**A wanted band gap among films with (11-20) faces**

Among 10 films with (11-20) faces, which one comes to a band gap of 1.85 eV, within 0.10 eV? To find out, PBEsol calculations are run in SIESTA, one crystal at a time.

Here are the mean nearest-neighbour distances of all candidates, taken from earlier calculations.

| candidate | crystal structure | film | mean nearest-neighbour distance (Å) |
|---|---|---|---|
| InCuSeS(11-20) | P3m1 | 4.0 Å | 2.345 |
| TaHgS2(11-20) | R-3m | 6.6 Å | 2.459 |
| GaInP2(11-20) | P3m1 | 4.0 Å | 2.363 |
| GePb2C(11-20) | R3m | 4.1 Å | 2.366 |
| RbBrO3(11-20) | R3m | 6.1 Å | 1.938 |
| CaYAl4Si4(11-20) | – | 8 Å, Y at the surface | 2.596 |
| Bi(11-20) | R-3m | 4.6 Å | 3.058 |
| CaCu2S2(11-20) | P-3m1 | 3.8 Å | 2.342 |
| LiAlO2(11-20) | R-3m | 5.6 Å | 1.867 |
| CoNiAs2(11-20) | – | 7 Å, Co at the surface | 2.306 |

Among films with (11-20) faces, a larger mean nearest-neighbour distance has mostly gone with a smaller band gap in earlier results. The search uses this to pick candidates. The first candidate is GePb2C(11-20), with a band gap of 0.54 eV. Since the value lies below the target, we take LiAlO2(11-20), whose mean nearest-neighbour distance is smaller at 1.867 Å. Its result is 3.36 eV. The result is too high. We move to a crystal with a larger mean nearest-neighbour distance, CaCu2S2(11-20) (2.342 Å), which gives 1.88 eV. This crystal is the one that was looked for, so the search stops here.